Volume per atom of Ge5SnN8 (Pm) as a function of biaxial strain in the (001) plane

Calculations with VASP at the r2SCAN level are used to find the biaxial strain in the (001) plane at which Ge5SnN8 (Pm) has a volume per atom of 12.63 Å³ ± 0.03 Å³. The permitted settings are -3.6, -2.4, -1.2 and 0 %. No other values can be requested.

The search starts at 0 %, which gives 13.04 Å³. Value so far: too high. Physically, stretching a crystal usually gives it more volume. The search therefore moves to -2.4 %, with the result 12.63 Å³. The result matches 12.63 Å³ within the tolerance. The search ends after two runs.